We searched for the strain along [100] under uniaxial stress that brings the volume per atom of AlGaIn3Sb5 (Cm) to 33.92 Å³ within 0.01 Å³, calculating each setting with PBE in VASP. Calculations are available only at 0, +0.5, +1 and +1.5 %, so the answer is limited to these settings.

At 0 %, the starting point, the result is 33.82 Å³. Given that stretching a crystal usually gives it more volume, a value that is too low points toward +0.5 %, and the run there gave 33.92 Å³. This lies within the tolerance around the target of 33.92 Å³, so the search ends after two runs.